The density of CsSrCl3 (Cm) should come to 3.67 g/cm³, within 0.03 g/cm³. The question is which share of Cl replaced by Br achieves this, and PBEsol calculations in VASP settle it. The calculations could be run only at 0, 33.3, 66.7 and 100 %.

The first run, at 0 %, gives 3.05 g/cm³. Starting at one end of the range gave a value below the target. The search can now only go in one direction. It continues with 33.3 %. The result there is 3.26 g/cm³.

By a linear estimate, the target lies near 98 %. The next run uses the closest setting, 100 %. It returns 3.68 g/cm³. That is within the tolerance, so the search ends here.